**Setting the volume per atom of LiCr3O8 (Pnnm) by adjustment of strain along [001] under uniaxial stress**

The objective is a volume per atom of 11.590 Å³ for LiCr3O8 (Pnnm), to within 0.004 Å³, by adjusting the strain along [001] under uniaxial stress. Each run is an r2SCAN calculation in the unnamed code. Only the following settings can be evaluated: -1, 0, +1 and +2 %.

The search begins at +2 %, which gives 11.649 Å³.

At this stage the result is too high. It is known that stretching a crystal usually gives it more volume. The search therefore moves to 0 %, where the value is 11.587 Å³.

The search ends at 0 %, where the value is 11.587 Å³, within the tolerance of the target.

If interpolated between the runs, exactly 11.590 Å³ would correspond to approximately +0.10 %.